This section describes how I searched for the strain along [110] under uniaxial stress at which the transverse strain of Al2NiO4 (spinel) equals -0.27 % within 0.05 %, with calculations at the rigid-ion Morse level in LAMMPS 22 Jul 2025. Only -1.5, -0.75, +0.75 and +1.5 % can be used as settings.

Starting at +1.5 %, I obtain -0.50 %.

At this point the result was too low. It is known that a crystal that is stretched in one direction usually shrinks across it, so the next run used -0.75 % and gave 0.25 %.

Drawing a straight line through the two most recent results puts the target at roughly +0.81 %. The nearest setting I can use is +0.75 %. It gives -0.25 %.

This is within the tolerance of the target, so I stopped the search here.

The following table gives the complete sequence of runs described above.

```
strain (%)  transverse strain (%)
1.5                         -0.50
-0.75                        0.25
0.75                        -0.25
```